The task is to pick, from 10 crystals that contain phosphorus, a crystal whose estimated Vickers hardness is 4.0 GPa, give or take 0.1 GPa. Each candidate is calculated in turn with MACE-MPA-0, using MACE. Here are the candidates together with their formation energies, taken from earlier calculations.

```
candidate          formation energy (eV/atom)
Al4AsP3 (Cm)                           -0.595
Al3AsPN (P3m1)                         -0.572
GaIn2AsP2 (I-4m2)                      -0.273
AlGa2In2P5 (R3m)                       -0.356
In3B2As3P2 (R3m)                        0.137
In7As6P (R3m)                          -0.242
AlInSbP (Pmm2)                         -0.231
Al2Ga4AsP5 (P1)                        -0.475
In5AsP4 (R3m)                          -0.231
AlGaSbP (Pmm2)                         -0.289
```

When we choose among the candidates, a pattern from earlier results helps. In crystals that contain phosphorus, those with a higher formation energy mostly have a lower estimated Vickers hardness.

Our first choice is GaIn2AsP2, and the calculation gives 4.3 GPa. To bring the value down, a crystal with a higher formation energy is needed. AlInSbP, with a formation energy of -0.231 eV/atom, gives 3.9 GPa. Because this result is within the tolerance, this crystal is the one we were looking for.